We want the volume per atom of Co2Cu3 (R-3m) to be 11.16 Å³, within 0.05 Å³. The question is which biaxial strain in the (0001) plane gives this. Calculations with PBEsol in VASP answer it. Calculations are available only at -3, -1.5, 0, +1.5 and +3 %.

At 0 %, the first calculation gives 10.95 Å³. We have a value that is too low. It is known that stretching a crystal usually gives it more volume. This points to +3 % as the next setting. That run gives 11.40 Å³. A straight line through the last two runs reaches the target at about +1.4 %. The nearest setting available is +1.5 %. It gives 11.17 Å³. That is within the tolerance, and no further run is needed.